The task is to find a crystal with a density of 1.7 g/cm³, within 0.3 g/cm³, among 8 crystals of two elements. Calculations run one by one with PET-OMAD-S in UPET.

Known mean atomic mass of each candidate:

| candidate | mean atomic mass (u) |
|---|---|
| Ag4Au (R-3m) | 125.7 |
| AlCu (R-3m) | 45.3 |
| Ru2Mo (cubic Laves) | 99.4 |
| MgH2 (Pnma) | 8.8 |
| Hg2Pd (P4/mmm) | 169.2 |
| Pd2Si (antifluorite) | 80.3 |
| RuSb4 (P-1) | 117.6 |
| Ge3C2 (Cm) | 48.4 |

Guide for this search: among crystals of two elements, those with a higher mean atomic mass mostly have a higher density. This comes from earlier results.

Candidate 1 is RuSb4. The calculated density is 7.8 g/cm³.

That is too high. Next comes a crystal with a lower mean atomic mass: AlCu, at 45.3 u. It gives 5.7 g/cm³.

Too high. So the next pick has a lower mean atomic mass. MgH2, with 8.8 u, gives 1.8 g/cm³.

This is the crystal that was looked for. The search ends here.